Searching crystals of space group I-4 for a target minimum direct gap

There are 8 crystals of space group I-4 to choose from. We want a minimum direct gap of 5.32 eV, with a tolerance of 0.06 eV. The unnamed code computes one candidate at a time with HSEsol. Before these calculations, the structures had been relaxed with PBEsol.

Below, each candidate appears with its known mean atomic mass.

| candidate | mean atomic mass (u) |
|---|---|
| AlGaCu2Se4 | 67 |
| Al2GaInN4 | 37 |
| GaInCu2Se4 | 78 |
| AlGaHgSe4 | 88 |
| ZnAlGaSe4 | 68 |
| SnSiO4 | 35 |
| GaCu2BiSe4 | 90 |
| ScGaCu2Se4 | 70 |

Among crystals of space group I-4, a higher mean atomic mass mostly goes with a smaller minimum direct gap. Earlier results show this. We use it to pick the next candidate. The first candidate is AlGaCu2Se4. Its minimum direct gap comes out as 1.68 eV. The value is too low. We choose SnSiO4, whose mean atomic mass is lower, at 35 u. It returns 5.33 eV. The result meets 5.32 eV. So this crystal is the answer.